# Screening crystals that contain germanium by density

We calculate the density of 8 crystals that contain germanium one after the other with r2SCAN+rVV10 in the unnamed plane-wave code, until a value lies within 0.08 g/cm³ of 4.32 g/cm³. The following table gives the known mean atomic mass of every candidate.

| candidate | mean atomic mass (u) |
|---|---|
| BaAlGe (P-6m2) | 79 |
| GeSb2Te4 (I422) | 118 |
| BeGeSb2 (Pmn2_1) | 81 |
| Ga2GeO4 (P-42m) | 39 |
| Rh2Ge (Pnma) | 93 |
| Ge2Sb2Te5 (P-3m1) | 114 |
| SiGeS4 (Cmmm) | 38 |
| GeSnH6 (P4/mmm) | 25 |

The search draws on a trend seen earlier for crystals that contain germanium: a higher mean atomic mass mostly comes with a higher density.

First, GeSb2Te4 is calculated. Its density is 6.05 g/cm³. The result exceeds the target. Moving to a lower mean atomic mass, we take BeGeSb2 (81 u), which gives 5.38 g/cm³. Since the value is above the target, the next candidate has a lower mean atomic mass: Ga2GeO4 at 39 u, giving 4.66 g/cm³. Above target, so the search moves to SiGeS4, with a lower mean atomic mass (38 u), and obtains 3.43 g/cm³. Based on the results so far and the search rule, the wanted crystal should have a mean atomic mass between 38 u and 39 u. None of the untried candidates lies in this range. The closest result was that of Ga2GeO4, at 4.66 g/cm³.